This experiment searches 11 crystals that contain germanium for a mean nearest-neighbour distance of 1.94 Å, allowing 0.03 Å either way. Each candidate is calculated separately with PET-OMAD-S, using UPET. Known values of the mean atomic mass for the candidates are as follows.

```
candidate          mean atomic mass (u)
GeSnO4 (P-42_1m)                  42.56
SiGe5C4 (Cm)                      43.93
CaPd2Ge2 (I4/mmm)                 79.64
Ti3Co3SiGe2 (P-6)                 54.86
Si4Ge6SnPb (Pm)                   72.84
LaAuGe (P6_3mc)                  136.17
GeSn14C (F-43m)                  109.16
Pt8Si5Ge3 (Pm)                   119.93
ZrSi3Ge4 (P3m1)                   58.25
Ti3WSi2Ge2 (Pmm2)                 66.11
TiVGe4 (F222)                     64.89
```

Among crystals that contain germanium, a higher mean atomic mass has mostly gone together with a larger mean nearest-neighbour distance in earlier results. The search uses this as a guide. Starting with Si4Ge6SnPb, the calculated mean nearest-neighbour distance is 2.43 Å. The value is too high, so the search turns to a lower mean atomic mass: GeSnO4, at 42.56 u, gives 1.93 Å. This crystal is the one that was looked for, so the search ends here.